The task is to find the pressure at which the volume per atom of AlWMo (Imm2) reaches 15.63 Å³, within 0.05 Å³, using PBE calculations in CP2K 2026.2. The available settings were limited to 0, 4, 8 and 16 GPa.

Starting at 16 GPa, the calculation gives 14.68 Å³. With the value too low, the choice of the next setting follows from the fact that pressure lowers the volume per atom. It is 4 GPa, with a result of 15.38 Å³. Drawing a straight line through the last two results puts the target at about -0.3 GPa. Of the available settings, 0 GPa is nearest, and it gives 15.66 Å³. With this value inside the tolerance, the search stops after three runs.

The complete set of runs, in the order in which they were made, is given in the table below.

```
pressure (GPa)  volume per atom (Å³)
16                             14.68
4                              15.38
0                              15.66
```